Selecting from films that contain aluminium by band gap

This search covers 10 films that contain aluminium and targets a band gap of 1.26 eV within 0.09 eV. The band gap is calculated for each candidate in turn, with PBEsol in Quantum ESPRESSO 7.5. For each candidate, the mean nearest-neighbour distance is already known from earlier calculations:

| candidate | crystal structure | film | mean nearest-neighbour distance (Å) |
|---|---|---|---|
| Ti2AlN(11-20) | P6_3/mmc | 5.9 Å | 2.164 |
| GaAlN2(010) | Pmc2_1 | 16.3 Å | 1.881 |
| Al3In2As3P2(11-20) | R3m | 4.1 Å | 2.389 |
| Sc3AlN4(010) | P2_1/m | 7.7 Å | 2.041 |
| AlGaO3(100) | C2/m | 5.8 Å | 1.840 |
| ScAl5N6(010) | C2/m | 13.2 Å | 1.979 |
| La2Al3Au3(0001) | – | 9 Å, Au at the surface | 2.804 |
| AlInCu2O4(10-10) | P-3m1 | 8.0 Å | 1.879 |
| AlRu(110) | CsCl type | 12.6 Å | 2.565 |
| SrAl2InSb(11-20) | P3m1 | 4.5 Å | 2.821 |

Among films that contain aluminium, a larger mean nearest-neighbour distance has mostly gone with a smaller band gap in earlier results. We use this to pick candidates. Our first calculation, for La2Al3Au3(0001), yields 0.00 eV. The result is below the target. Next is Al3In2As3P2(11-20), with a smaller mean nearest-neighbour distance of 2.389 Å, giving 1.83 eV. The last two results point, on a straight line, to a mean nearest-neighbour distance of about 2.518 Å. The nearest remaining crystal is AlRu(110), with 2.565 Å, giving 0.00 eV. After three runs, the search ends without a match. The results so far, together with the rule guiding the search, place the wanted mean nearest-neighbour distance between 2.389 Å and 2.565 Å, but none of the untried candidates falls in that range. The closest result was that of Al3In2As3P2(11-20), at 1.83 eV.